Searching among crystals of space group P3m1 for a chosen density of states near the Fermi level

We go through 13 crystals of space group P3m1 one at a time, computing the density of states near the Fermi level with LDA in PySCF 2.15.1, until one lands within 0.020 states/eV per atom of 0.350 states/eV per atom. The structures come from an earlier relaxation with rev-vdW-DF2, a different method from the one used here. Known beforehand for all candidates, the mean atomic mass is:

| candidate | mean atomic mass (u) |
|---|---|
| TaMoTeSe3 | 107 |
| TaInPI | 113 |
| WSn2Se3S3 | 84 |
| NbBiCl | 112 |
| Re2TeSe2S | 115 |
| FeWSeS3 | 69 |
| ZrHfNbSe6 | 93 |
| Si3GeSn2C4 | 44 |
| SnGeSiC | 58 |
| RePbSe2S2 | 103 |
| GaGe2SbTe5 | 108 |
| GePbTeC | 105 |
| PtGeSb2Te5 | 128 |

For crystals of space group P3m1, earlier results link a higher mean atomic mass to a higher density of states near the Fermi level in most cases. That guides which candidate comes next.

1. We start with WSn2Se3S3 and get 0.267 states/eV per atom.
2. Too low. We pick RePbSe2S2 with a higher mean atomic mass of 103 u and obtain 0.785 states/eV per atom.
3. The linear estimate from the last two results points to a mean atomic mass near 87 u. The closest remaining candidate is ZrHfNbSe6, at 93 u. Result: 0.342 states/eV per atom.

This is the crystal we want, and the search ends.